On the biaxial strain in the (0001) plane required for a prescribed minimum direct gap of BeTe (wurtzite)

Calculations with PBEsol in FLEUR MaX-R8.1 are used to find the biaxial strain in the (0001) plane at which the minimum direct gap of BeTe (wurtzite) is 2.78 eV, within 0.02 eV. The crystal structures used here had previously been relaxed with PBE. Only the settings -1.5, -0.75, 0, +0.75 and +1.5 % are accessible to the calculations.

A first calculation at −1.5 % gives 2.87 eV. The search began at an extreme of the available settings. The value obtained there was too high, which leaves only settings on one side. Of these, 0 % is taken next and gives 2.69 eV. Linear estimation from the last two results places the target near −0.75 %. The closest setting available is −0.75 %, where the value is 2.78 eV. The target is reached at −0.75 %, where the value is 2.78 eV. In total, three runs were required.

The runs described above are listed below in the order in which they were performed.

| strain (%) | minimum direct gap (eV) |
|---|---|
| −1.5 | 2.87 |
| 0 | 2.69 |
| −0.75 | 2.78 |